**What share of Ga replaced by Au gives GaN (wurtzite) the lattice parameter c we are after**

The question is simple: for which share of Ga replaced by Au does the lattice parameter c of GaN (wurtzite) come to 5.22 Å, within a margin of 0.01 Å? Calculations with r2SCAN in VASP supply the answer. The choice is limited, as the calculations can be carried out only at 0, 5.56, 12.5 and 25 %.

The opening run is made at 25 % and returns 5.49 Å.

The search began at an extreme setting, and the result came out too high. That leaves settings on one side only. Trying 5.56 % next gives 5.22 Å. That is within the tolerance, so the search stops here.